Using HSE06 in VASP, I searched for the share of Pt replaced by Pd at which the calculated band gap of Pt3SeS5 (single layer) equals 2.134 eV to within 0.040 eV. The structures used here had been relaxed with PBEsol in advance. Calculations can be carried out only at the following settings: 0, 33.3, 66.7 and 100 %.

I began at 0 % and obtained 2.597 eV. Starting from an extreme setting gave a value that was too high. With every remaining setting on one side, 66.7 % was tried next, and the result was 1.976 eV. With the target enclosed by the runs at 0 % and 66.7 %, the next calculation used 33.3 % and yielded 2.150 eV. This is close enough to 2.134 eV to fall within the tolerance, so no further runs were needed. Between the computed settings, 2.134 eV would be reached exactly at approximately 36.4 %.